## The strain along [110] under uniaxial stress that gives TiNbO4 (I-4m2) a chosen mean nearest-neighbour distance

For TiNbO4 (I-4m2), the aim is to locate the strain along [110] under uniaxial stress at which the mean nearest-neighbour distance equals 1.994 Å within 0.001 Å. The runs below were done with WC in SIESTA. Calculations for this entry are available only at -1.6, -0.8, 0, +0.8 and +1.6 %.

A first calculation at 0 % returns 1.992 Å. The value so far is too low, and since stretching a crystal usually moves its atoms apart, the next setting to try is +0.8 %, which gives 1.994 Å. With this the result falls inside the tolerance, so no further runs are needed.